**Lattice parameter c of Al2AsP (R3m) as a function of share of Al replaced by Ga**

The aim of this series of runs is to find the share of Al replaced by Ga at which the lattice parameter c of Al2AsP (R3m) reaches 6.8243 Å, within 0.0020 Å. Each run is a PBEsol calculation in VASP 6.6.1. Because runs are possible only at 0, 16.7, 66.7, 83.3 and 100 %, any setting outside this list lies beyond what the data set can address.

The initial run is made at 100 % and gives 6.7959 Å.

The search began at one end of the settings, where the result turned out too low. Only one direction was left open after that, and the following run, at 66.7 %, gave 6.8083 Å.

Drawing a straight line through the two most recent results puts the target at about 24 %. The closest setting that can be used is 16.7 %, which gives 6.8242 Å.

With 6.8242 Å at 16.7 %, the target is met, after three runs in total.